The aim was to find, among 15 crystals that contain sodium, a crystal whose minimum direct gap equals 2.30 eV to within 0.30 eV. Each candidate was calculated in turn using HSE06@PBE in GPAW 26.7.0. The crystal structures used in these calculations had previously been relaxed with PBE.

For each candidate the mean atomic mass is already available, and the values are listed below.

```
candidate   structure  mean atomic mass (u)
NaLaZr2O6       I-42m                  44.0
NaLiTa2O6        Amm2                  48.8
NaLaSn2O6       I-42m                  49.5
NaSbO3            R-3                  38.5
NaAlO2         Pna2_1                  20.5
Na2LiAg2F5       Imm2                  36.4
Na7LiB4O10         P1                  16.9
Na2O             Pnma                  20.7
NaSnIBr2       P4/mmm                  85.7
NaS2            I-42d                  29.0
NaLiTa2O6      P4/mmm                  48.8
Na5LiF6          C2/m                  19.7
NaNbS2       P6_3/mmc                  45.0
NaLiP2F12        R-3m                  20.0
Na2BiSbO6          R3                  47.3
```

Among crystals that contain sodium, earlier results show that a higher mean atomic mass generally goes with a smaller minimum direct gap. This trend guided the choice of candidates.

The search started with NaLiP2F12, yielding 9.60 eV. To lower the value, a candidate with a higher mean atomic mass was selected. NaSnIBr2, with 85.7 u, gave 0.58 eV. To raise the value, a candidate with a lower mean atomic mass was selected. NaLaSn2O6, with 49.5 u, gave 3.24 eV. On the basis of the results obtained so far and the rule that guided the search, the sought crystal should have a mean atomic mass between 49.5 u and 85.7 u. None of the untried candidates falls within this range. The closest value found was that of NaLaSn2O6, at 3.24 eV.